Finding the share of S replaced by I that gives Rb2S (antifluorite) a chosen lattice parameter a

The target is a lattice parameter a of 7.93 Å for Rb2S (antifluorite), within 0.01 Å. The setting to vary is the share of S replaced by I. Each run uses SevenNet-0+D3(BJ) in SevenNet. The search is limited to the settings 0, 6.25, 12.5 and 25 %.

The first run is at 12.5 %. It gives 7.82 Å.
The result falls short of the target. We need a second point to see the trend. At 25 %, the value is 7.93 Å.
The result is close enough to 7.93 Å. No further run is needed.